The target is a lattice parameter a of 6.324 Å for Mn3CoSi4 (R3), within 0.004 Å, and the variable to adjust is the pressure. Each run was a calculation with PBE in VASP. The calculations were limited to the settings 0, 2, 4 and 8 GPa. Any answer therefore refers to one of these values rather than to a point in between.

Starting at 8 GPa gives a value of 6.285 Å.

It is known that pressure usually shortens the lattice parameters. As the result up to this point was too low, this pointed towards 2 GPa, which gave 6.340 Å.

A linear estimate from the last two runs puts the target at roughly 3.7 GPa, so the next run was at 4 GPa, the closest setting available. It gives 6.321 Å.

The result is within the tolerance of the target, so the search finished after three runs.

A summary of each run, in the sequence in which they were made, is given in the table below.

```
pressure (GPa)  a (Å)
8               6.285
2               6.340
4               6.321
```